We want to find, among 13 indium-doped crystals that contain sulfur, one with a substitution energy of 2.89 eV, give or take 0.10 eV. I calculate the substitution energy with MACE-MPA-0+D3(BJ) in MACE 0.3.16 for one candidate after the other.

The table below lists the change in volume per atom for each candidate, taken from earlier calculations.

| candidate | crystal structure | defect | change in volume (%) |
|---|---|---|---|
| MgZn3Se2S2 | P3m1 | In-doped, cell of 32 atoms | 0.73 |
| ZnHgS2 | P3m1 | In-doped, cell of 32 atoms | −0.47 |
| Cd2SeSO8 | Pm | In-doped, cell of 24 atoms | −1.10 |
| TiSnSeS3 | P3m1 | In-doped, cell of 36 atoms | 1.67 |
| W4Se7S | P3m1 | In-doped, cell of 36 atoms | 0.83 |
| Mg2Zn3HgS6 | P3m1 | In-doped, cell of 36 atoms | 1.25 |
| PtSnS4 | P3m1 | In-doped, cell of 36 atoms | −0.91 |
| Cd5SeS4 | Cm | In-doped, cell of 30 atoms | −0.20 |
| Y2CdS4 | spinel | In-doped, cell of 28 atoms | −0.64 |
| GeSnS4 | P3m1 | In-doped, cell of 24 atoms | −0.33 |
| Hf2SnSe3S3 | P3m1 | In-doped, cell of 36 atoms | −2.18 |
| Cu2ZnSnS4 | I-42m | In-doped, cell of 32 atoms | 0.05 |
| W2SeS3 | P3m1 | In-doped, cell of 24 atoms | 3.69 |

The choice was guided by earlier results for indium-doped crystals that contain sulfur, where those with a larger change in volume per atom mostly had a higher substitution energy. The first candidate was In-doped Cd2SeSO8, with a substitution energy of −0.30 eV. The result lies below the target. The next candidate was In-doped TiSnSeS3, with a larger change in volume per atom of 1.67 %, and it gave 2.82 eV. That matches the target of 2.89 eV within the tolerance, so this is the crystal I was looking for. It took two runs to find it.